The target is a volume per atom of 12.0 Å³, within 0.5 Å³, among 8 crystals that contain sulfur. The volume per atom is obtained for one candidate at a time from LDA calculations in GPAW.

Prior to the search, the mean atomic mass of each candidate is known. These values are given below.

<table>
<tr><th>candidate</th><th>mean atomic mass (u)</th></tr>
<tr><td>Na3Lu2YS6 (C2/m)</td><td>58</td></tr>
<tr><td>MgCd2Te2S (I-4m2)</td><td>89</td></tr>
<tr><td>InS (I4/mcm)</td><td>73</td></tr>
<tr><td>Na2SO4 (Fddd)</td><td>20</td></tr>
<tr><td>Ga2HgS4 (I-4)</td><td>67</td></tr>
<tr><td>Mg4TeSeS2 (P3m1)</td><td>46</td></tr>
<tr><td>NiS (P4_2/mmc)</td><td>45</td></tr>
<tr><td>Cd2TeS (P-4m2)</td><td>96</td></tr>
</table>

The choice is guided by earlier results for crystals that contain sulfur, in which those with a higher mean atomic mass mostly also have a larger volume per atom.

The first candidate is Na3Lu2YS6, whose volume per atom comes out as 20.6 Å³. The result lies above the target. Moving to a lower mean atomic mass, the next candidate is Na2SO4, at 20 u, and it gives 11.9 Å³. This identifies the crystal sought, after two runs.